Which of the crystals of three elements comes closest to a target transverse speed of sound

Among 12 crystals of three elements, which one reaches a transverse speed of sound of 2.202 km/s, within 0.100 km/s? Candidates are calculated one by one with rev-vdW-DF2 in CP2K. Each candidate's mean atomic mass is already available and listed here.

```
candidate                  mean atomic mass (u)
SrAl2Te4 (I422)                              93
Pb4Te3S (Pm-3m)                             155
BaGeO3 (cubic perovskite)                    52
Ge2TeSe (P4/mmm)                             88
Sc2AlN3 (P-3m1)                              26
CdHgS2 (P3m1)                                94
YAuSn (half-Heusler)                        135
Sc3GaSi (Pm-3m)                              47
HfTaGe2 (P4/mmm)                            126
BaMg2Sb2 (P-3m1)                             86
GaAlN2 (P-4m2)                               31
GeSnS2 (R3m)                                 64
```

To pick the next candidate, it helps that earlier results for crystals of three elements show the transverse speed of sound mostly falling as the mean atomic mass rises: a higher mean atomic mass tends to mean a lower transverse speed of sound. First up is Sc2AlN3, which gives 5.991 km/s. Since the result is above the target, I picked YAuSn, with a higher mean atomic mass of 135 u, and got 2.184 km/s. With that, the search is over, since this crystal meets the target within tolerance.